## The strain along [0001] under uniaxial stress at which AlGa2In3N6 (P31m) reaches the target minimum direct gap

At which strain along [0001] under uniaxial stress does the minimum direct gap of AlGa2In3N6 (P31m) reach 0.64 eV, within 0.02 eV? Calculations with PBEsol in VASP are used to find out. The accessible settings are limited to -3, -1.5, 0, +1.5 and +3 %.

The search begins at 0 %, which gives 0.55 eV. A second point is needed, as the first is too low and says nothing about the trend. At +3 % the value is 0.33 eV. A straight line through the last two runs reaches the target at about -1.2 %. The nearest available setting is -1.5 %, which gives 0.65 eV. The search ends here, after three runs. The result is within the tolerance.

For reference, the runs are tabulated below in the sequence in which they were carried out.

```
strain (%)  minimum direct gap (eV)
0                              0.55
3                              0.33
-1.5                           0.65
```